**Volume per atom of ZnCdW2O8 (P2) as a function of biaxial strain in the (010) plane**

The aim is to find the biaxial strain in the (010) plane for which ZnCdW2O8 (P2) has a volume per atom of 12.75 Å³, to within 0.03 Å³. Calculations with PET-OMat-S, carried out in UPET, serve this purpose. Calculations can be performed only at the following settings: -3, -1.5, 0, +1.5 and +3 %.

An initial calculation at 0 % yields 12.44 Å³. The result so far is too low. The relation that stretching a crystal usually gives it more volume determines the side on which the search continues, and the calculation at +3 % yields 12.76 Å³. The result is therefore close enough to the target of 12.75 Å³, and the search ends after two runs.